Which share of In replaced by Al gives In4As3P (Amm2) a Poisson's ratio of 0.2838? A result within 0.0009 counts as a hit. Runs are made with PBEsol in VASP. Settings in between cannot be run. The allowed settings are 25, 50, 75 and 100 %.

At 100 %, the first run gives 0.2709. The first run sits at one end of the available settings. Its value is too low. Settings on one side remain to be tried. Next comes 75 %, with a result of 0.2776. Draw a straight line through the last two results. It meets the target near 52 %. The closest setting we can use is 50 %, which gives 0.2843. The result agrees with 0.2838 within the tolerance. The search ends after three runs.